# Finding a target ionisation energy among films that contain sulfur

Which of 9 films that contain sulfur has an ionisation energy of 5.06 eV, within 0.08 eV? This is answered by calculating the ionisation energy of one candidate at a time, with rSCAN in GPAW. All crystal structures in this set come from an earlier relaxation with PBEsol. Listed below is the band gap for each candidate, known from calculations carried out earlier.

<table>
<tr><th>candidate</th><th>crystal structure</th><th>film</th><th>band gap (eV)</th></tr>
<tr><td>GeS2(110)</td><td>I-42d</td><td>9.8 Å</td><td>2.263</td></tr>
<tr><td>InCuTeS(11-20)</td><td>R3m</td><td>8.4 Å</td><td>0.361</td></tr>
<tr><td>BaCu2S2(100)</td><td>I4/mmm</td><td>7.7 Å</td><td>0.686</td></tr>
<tr><td>GaInS3(010)</td><td>Cc</td><td>13.3 Å</td><td>1.922</td></tr>
<tr><td>GaInTeS(100)</td><td>Pmn2_1</td><td>8.2 Å</td><td>0.634</td></tr>
<tr><td>Zn5Si5Te2C5S3(11-20)</td><td>–</td><td>8 Å, Te at the surface</td><td>0.811</td></tr>
<tr><td>LiGaS2(10-10)</td><td>P-3m1</td><td>18.3 Å</td><td>1.703</td></tr>
<tr><td>Zn3Se2S(100)</td><td>Cmc2_1</td><td>5.9 Å</td><td>2.982</td></tr>
<tr><td>ZnHgSeS(11-20)</td><td>P3m1</td><td>8.0 Å</td><td>1.681</td></tr>
</table>

Among films that contain sulfur, earlier results suggest that a larger band gap mostly goes with a higher ionisation energy. The search uses this to choose the next candidate.

GeS2(110) is calculated first, with a result of 6.96 eV.

The last result is too high, so a crystal with a smaller band gap is next: GaInTeS(100), whose band gap is 0.634 eV. It gives 5.64 eV.

Too high, so the next choice is InCuTeS(11-20), whose band gap is smaller (0.361 eV). The result is 5.03 eV.

This crystal fits the search, and no further candidates are needed.